## Exercise: the pressure that gives Al5BP3N3 (Cm) a chosen lattice parameter c

Exercise: at which pressure does the lattice parameter c of Al5BP3N3 (Cm) reach 8.1924 Å, within 0.0080 Å? Calculations with PBEsol in VASP answer this. Runs are possible only at 0, 3, 6 and 12 GPa.

Start at 0 GPa: the result is 8.2439 Å.

The value is too high. We know that pressure usually shortens the lattice parameters, so 6 GPa is the setting to try, and it yields 8.1350 Å.

The last two runs, joined by a straight line, meet the target at about 2.8 GPa. At 3 GPa, the nearest setting, the result is 8.1889 Å.

This lies within the tolerance, so the search ends after three runs.